### Search over thickness of a film with (001) faces for a chosen electron affinity of HfO2 (I4_1/amd)

I want the thickness of a film with (001) faces that brings the electron affinity of HfO2 (I4_1/amd) to 2.431 eV, within 0.020 eV, and I find it through PBEsol calculations in VASP 6.6.1. Calculations can be run at 5.2, 7.8, 10.5 and 13.1 Å, but not at values in between or beyond these.

I start at 5.2 Å, which gives 2.013 eV. Run one was made at the extreme setting and fell short of the target. With the remaining settings all on one side, 10.5 Å came next. Its result was 2.389 eV.

Still short of the target, I go further in the same direction, to 13.1 Å, which gives 2.441 eV. So the answer is 13.1 Å, with 2.441 eV, found in three runs.